Determination of the share of P replaced by Sb at which GaBP2 (P-4m2) attains a specified lattice parameter c

Calculations with PET-OMat-S in UPET are used to establish the share of P replaced by Sb that gives GaBP2 (P-4m2) a lattice parameter c of 5.68 Å, to within 0.04 Å. Runs are limited to the following settings: 0, 25, 50, 75 and 100 %.

The initial run is carried out at 100 % and gives 5.87 Å. At the outermost setting used in the first run, the value came out too high, which leaves only the settings on one side. Of these, 75 % is taken next and gives 5.67 Å. The target of 5.68 Å is thus reached within the tolerance, and the search ends here.